Problem: at which biaxial strain in the (001) plane does the band gap of LiI (rock salt) reach 5.242 eV, within 0.006 eV? We answer this with HSE06@PBE calculations in GPAW 26.7.0. The crystal structures used here had previously been relaxed with PBEsol. Calculations are available only at the following settings: -3, -2, -1 and 0 %.

Starting at 0 %, the calculation yields 5.285 eV. Our first choice was an extreme setting, and it produced a value that is too high. Only one side of the range is left to search. Running -2 % gives 5.199 eV. Next, a straight line through the two latest points suggests about -1.0 %. The nearest available choice, -1 %, yields 5.241 eV. We have reached the target of 5.242 eV within the tolerance, so we stop.